Matching a required volume per atom within a set of crystals that contain cadmium

Using MACE-MPA-0 in MACE, the volume per atom is calculated for one candidate after another, in order to find which of 14 crystals that contain cadmium reaches 12.75 Å³ within 0.60 Å³.

The candidates are listed below together with their known mean atomic mass.

```
candidate,structure,mean atomic mass (u)
Zn2Cd2GeSnO8,Pmm2,48.21
CsNaCd8P6,Pmmm,77.56
Mg2Zn2CdCuO6,Cm,37.61
MgCdSn2O6,Cm,47.01
ZnCd5O6,Cm,60.29
CsNaCd8Bi6,Pmmm,144.32
ZnBeCd2Se4,Pm,76.89
Cd2AsBr,P3m1,94.91
Cd2MoSiO7,Cm,41.90
CdHgS2,P3m1,94.28
Mg2Zn2CdS5,R3m,45.21
MgCd4S5,R3m,63.42
MgCd3S4,R3m,61.22
Sr2CdGeO5,Pmm2,48.92
```

Among crystals that contain cadmium, a higher mean atomic mass has in earlier results mostly gone with a larger volume per atom, and the search is guided accordingly.

Starting with CdHgS2, the calculated volume per atom is 26.72 Å³. The value is too high. Taking Cd2MoSiO7 next, whose mean atomic mass is 41.90 u and thus lower, gives 14.38 Å³. As the value exceeds the target, the next candidate should have a lower mean atomic mass. This is Mg2Zn2CdCuO6, at 37.61 u, which gives 12.94 Å³. The search is thus complete: this crystal meets the requirement within the tolerance.